Which of the crystals that contain phosphorus reaches a given minimum direct gap

Among 9 crystals that contain phosphorus, the search looks for one with a minimum direct gap of 1.10 eV (within 0.03 eV). Each candidate is calculated separately with LDA in GPAW 26.7.0. All crystal structures in this set come from an earlier relaxation with PBEsol.

The table below lists the mean atomic mass of each candidate, which was known before the search began.

| candidate | mean atomic mass (u) |
|---|---|
| Ga4SbP3 (Cm) | 61.70 |
| Al3GaAs2P2 (Pm) | 45.31 |
| SrPb2P2O8 (R-3m) | 53.23 |
| B2PN (R3m) | 16.65 |
| LiBeP (P4/nmm) | 15.64 |
| GaP (R-3m) | 50.35 |
| AlGa2In3P6 (C2) | 58.06 |
| CaZn2P2 (P-3m1) | 46.56 |
| GaBP2 (R3m) | 35.62 |

Within crystals that contain phosphorus, previous results show an opposite trend between the two properties: as the mean atomic mass increases, the minimum direct gap mostly decreases. The next candidate is chosen with this in mind. The first candidate is B2PN, and its minimum direct gap comes out as 1.46 eV. That is above the target. The next candidate therefore has a higher mean atomic mass: Al3GaAs2P2, at 45.31 u, which gives 1.20 eV. A linear estimate from the last two results places the target near a mean atomic mass of 56.33 u. The closest remaining candidate is AlGa2In3P6, at 58.06 u. It gives 1.10 eV. This is the crystal that was looked for, found after three runs.